This search goes through 9 crystals that contain sulfur to find one whose Young's modulus is 78.67 GPa, within 2.00 GPa. Candidates are run one at a time with WC in SIESTA 5.4.2. Earlier calculations give the volume per atom of each candidate, listed in the table below.

```
candidate	structure	volume per atom (Å³)
ZnHgS2	P6_3mc	22.53
Zn2TeS	P3m1	23.37
NaYS2	R-3m	22.29
Pb4SeS3	Pm-3m	26.97
In2S3	R-3c	22.42
Pb2SO	R-3m	21.32
Hg3TeS2	I-4m2	28.58
Mg3SO2	P-3m1	12.12
SrS2	I4/mcm	23.32
```

Earlier results for crystals that contain sulfur show that those with a larger volume per atom mostly have a lower Young's modulus. This guides which candidate to try next.

The first candidate is Mg3SO2, and its Young's modulus comes out as 192.29 GPa. The target lies below this result, so the search continues with SrS2, which has a larger volume per atom of 23.32 Å³. It yields 78.89 GPa. That is close enough: SrS2 gives 78.89 GPa. The search took two runs.